We seek the biaxial strain in the (001) plane at which LaNbAlPbO6 (F-43m) has a density of states near the Fermi level of 0.53 states/eV per atom, to within 0.01 states/eV per atom, and determine it with PBE calculations in the unnamed plane-wave code. Calculations are available only at the following settings: -4.5, -3, -1.5 and 0 %.

At 0 %, the starting point, the result is 0.55 states/eV per atom. The first run used a setting at one end of the available range, and its value came out too high. Only the settings on one side of it therefore remain, and the next is −3 %, which gives 0.49 states/eV per atom.

The last two runs, joined by a straight line, point to roughly −1.0 %. At −1.5 %, the nearest available setting, the result is 0.53 states/eV per atom. With this result inside the tolerance, the search is complete. It took three runs.

All runs discussed so far are collected in the following table, in the order in which they were carried out.

| strain (%) | DOS within 0.2 eV of the Fermi level (states/eV per atom) |
|---|---|
| 0 | 0.55 |
| −3 | 0.49 |
| −1.5 | 0.53 |